Searching crystals that contain silicon for a target mean nearest-neighbour distance

Among 13 crystals that contain silicon, we seek one with a mean nearest-neighbour distance of 2.454 Å, allowing a deviation of 0.040 Å. Each candidate is calculated separately with TM, using VASP. The table below gives the mean atomic mass of each candidate, which was already known before the search began.

| candidate | structure | mean atomic mass (u) |
|---|---|---|
| Li2SiTe3 | Imm2 | 70.79 |
| SiSnPb2Sb4 | I-4 | 131.03 |
| W2Si | P-31m | 131.92 |
| TiSi3O8 | Cmmm | 21.68 |
| Si2Bi2O7 | Fd-3m | 53.28 |
| TiSiGe | F222 | 49.53 |
| GaSiCN | P3m1 | 30.96 |
| SrZnSi | P6_3/mmc | 60.36 |
| HfTaSi | P4/nmm | 129.17 |
| LaZnSi | P6_3/mmc | 77.46 |
| V3WSi2 | Fmm2 | 65.47 |
| TiNbSi4 | Amm2 | 42.19 |
| MnSi2 | P4/mmm | 37.04 |

For crystals that contain silicon, earlier results show that the mean atomic mass and the mean nearest-neighbour distance mostly rise together, with a higher mean atomic mass usually meaning a larger mean nearest-neighbour distance. This pattern guided which candidates were tried.

For LaZnSi, the first crystal tried, the result is 2.692 Å. To bring the value down, the search turns to Si2Bi2O7, which has a lower mean atomic mass of 53.28 u. Its result is 1.939 Å. According to a linear estimate based on the last two results, a mean atomic mass of about 69.82 u should meet the target. Of the remaining candidates, Li2SiTe3 lies closest at 70.79 u, and the calculation returns 2.558 Å. Drawing a straight line through the two most recent results places the target near a mean atomic mass of 67.85 u. The nearest remaining candidate is V3WSi2 (65.47 u), which yields 2.460 Å. This crystal is the one that was looked for, and the search stopped here.